For Sn (diamond), the strain along [110] under uniaxial stress is varied until the mean nearest-neighbour distance comes to 2.837 Å, within 0.001 Å. The calculations use r2SCAN in VASP 6.6.1. The available settings are -2.4, -1.6, -0.8 and 0 %, and runs at any other setting are not possible.

Starting at 0 % gives 2.844 Å. The result so far is too high, and stretching a crystal usually moves its atoms apart. This points to −0.8 %. Result: 2.837 Å. That meets the target of 2.837 Å. Search complete.